## Which of the crystals that contain barium has the desired mean nearest-neighbour distance?

Which of the 11 crystals that contain barium has a mean nearest-neighbour distance within 0.040 Å of 2.672 Å? I calculated the candidates in turn with PET-MAD-S 1.6, using UPET. The candidates and their known mean atomic masses are as follows.

| candidate | mean atomic mass (u) |
|---|---|
| Ba3CdF8 (Pm-3m) | 56.4 |
| Ba2IBrF2 (P2_1/m) | 86.6 |
| Ba4P2O (Cmce) | 89.6 |
| BaHfS3 (P3m1) | 82.4 |
| BaNa4N2 (I4_1/amd) | 36.8 |
| Ba2Li2AsP (Pmm2) | 65.7 |
| Cs4BaBr6 (R-3c) | 104.4 |
| BaZnPdSb2 (P4/nmm) | 110.5 |
| BaF2 (Pnma) | 58.4 |
| BaBeS4 (P2_1/c) | 45.8 |
| BaSrBi (Imm2) | 144.6 |

For crystals that contain barium, previous results indicate that the mean atomic mass and the mean nearest-neighbour distance tend to rise together: where the mean atomic mass is higher, the mean nearest-neighbour distance is mostly larger as well. This informs the order of candidates. For the first candidate, BaNa4N2, the mean nearest-neighbour distance comes out as 2.428 Å. The value is too low. Moving to a higher mean atomic mass, the next candidate was BaF2, with 58.4 u, and it gave 2.633 Å. With this result, the crystal sought has been found, after two runs.